### Adjusting biaxial strain in the (0001) plane to reach a target minimum direct gap for SrMgSe2 (R-3m)

Which biaxial strain in the (0001) plane gives SrMgSe2 (R-3m) a minimum direct gap of 2.38 eV, within 0.01 eV? Each run is a PBEsol calculation in VASP. The available settings are -2.25, -1.5, -0.75 and 0 %, and no runs can be made at other values.

First run at 0 %: 2.23 eV. With the first run at one end of the range and its value too low, there is only one direction left to search. -1.5 % comes next and yields 2.38 eV. That lies close enough to the target of 2.38 eV, and the search stops here after two runs.